Search over thickness of a film with (110) faces for a wanted surface energy of CoSi2 (fluorite)

Runs with PBEsol in GPAW 26.7.0 were made to find the thickness of a film with (110) faces at which CoSi2 (fluorite) had a surface energy of 1.984 J/m², within 0.004 J/m². The workflow allowed runs at 3.8, 5.6, 7.5 and 9.4 Å and at no other settings.

The search began at 3.8 Å, which gave 1.867 J/m².

The first run sat at one end of the range of settings and fell short of the target. With settings left on one side only, 7.5 Å was chosen next. It gave 1.983 J/m².

The result lay close enough to the target of 1.984 J/m², so the search stopped here.